Calculations with PBEsol in Quantum ESPRESSO are used to find which of 10 crystals of space group P4/mbm reaches a density of states near the Fermi level of 0.176 states/eV per atom, within 0.020 states/eV per atom. We go through the candidates one by one. The mean nearest-neighbour distance of each candidate has been calculated before. These results are collected below.

| candidate | mean nearest-neighbour distance (Å) |
|---|---|
| SrNbO3 | 2.14 |
| ScB2C2 | 1.70 |
| Ca3Hg2 | 3.20 |
| Ta3Ga2 | 2.55 |
| Ta3Cd2 | 2.72 |
| YB2C2 | 1.75 |
| FeRe2B2 | 2.08 |
| OsRe2B2 | 2.13 |
| La2MgGe2 | 2.85 |
| Zr2WSi2 | 2.55 |

A trend from earlier results guides the choice. Among crystals of space group P4/mbm, those whose mean nearest-neighbour distance is larger mostly have a density of states near the Fermi level that is higher.

The first candidate is OsRe2B2, which gives 0.575 states/eV per atom. The value is above the target. We therefore choose ScB2C2, which has a smaller mean nearest-neighbour distance of 1.70 Å, and obtain 0.171 states/eV per atom. That value is near enough to the target, and we stop here with this crystal.